### Finding the biaxial strain in the (111) plane that gives PbS (rock salt) the wanted density

Using PBEsol in VASP 6.6.1, we looked for the biaxial strain in the (111) plane at which the density of PbS (rock salt) comes to 7.664 g/cm³, allowing a deviation of 0.010 g/cm³. Calculations are available only at -2, -1, 0, +1 and +2 %, so the answer is limited to these settings.

The first run, at 0 %, gives 7.727 g/cm³. It is known that stretching a crystal usually lowers its density. As the value so far is too high, the search turned to +1 %, where the result was 7.658 g/cm³. With this the target of 7.664 g/cm³ is met within the tolerance, and the search is complete. To reach exactly 7.664 g/cm³, the interpolated setting would be about +0.91 %.